Sought: the biaxial strain in the (110) plane at which MgZrOs2C4 (P4mm) has a mean nearest-neighbour distance of 1.763 Å, within 0.001 Å. Calculated with PBE in VASP. The available settings are limited to -2, -1, 0, +1 and +2 %.

The search starts at 0 %, with a result of 1.776 Å.

The current value is too high. It is known that stretching a crystal usually moves its atoms apart. The next setting is therefore -2 %, giving 1.763 Å.

The result is within the tolerance, and the search stops.